Our task is to find, among 13 crystals that contain bismuth, a crystal whose elastic constant C44 equals 15.8 GPa within 3.0 GPa. Calculations with r2SCAN in VASP 6.6.1 are carried out for one candidate at a time.

The mean nearest-neighbour distance of each candidate is known from earlier calculations and is listed in the following table.

```
candidate              mean nearest-neighbour distance (Å)
YBi2ClO4 (P4/mmm)                                     2.39
GaBiSeO6 (P312)                                       1.89
KCdBi (P4/nmm)                                        3.25
SnBi (rock salt)                                      3.16
AlGaBi2 (P3m1)                                        2.76
KMgBi (P4/nmm)                                        3.22
GaBiTeO6 (P312)                                       1.99
Sr6BiSbN2 (Fm-3m)                                     2.82
InNiBi (half-Heusler)                                 2.76
Mg3Bi2 (P-3m1)                                        2.95
Sr2FeBiO6 (Fm-3m)                                     2.17
AuBi2 (fluorite)                                      3.04
Cs2AgBiBr6 (Fm-3m)                                    3.06
```

For crystals that contain bismuth, earlier results indicate that the elastic constant C44 is mostly lower where the mean nearest-neighbour distance is larger. The choice of candidate is guided accordingly.

For AlGaBi2, the first candidate, the elastic constant C44 is found to be 20.1 GPa. Too high a value calls for a larger mean nearest-neighbour distance. The next candidate is Sr6BiSbN2, at 2.82 Å, and it yields 39.6 GPa. Contrary to the guide, the value for Sr6BiSbN2 departs from the target. The mean nearest-neighbour distance does not account for everything, and the search is continued. Since the value is too high, the next candidate should have a larger mean nearest-neighbour distance. We choose KMgBi (3.22 Å), which gives 10.5 GPa. Joining the last two results by a straight line, we expect the target at a mean nearest-neighbour distance of roughly 3.15 Å. Among the candidates left, SnBi (3.16 Å) is nearest, and its result is 15.0 GPa. This crystal is therefore the one sought, and the search ends here.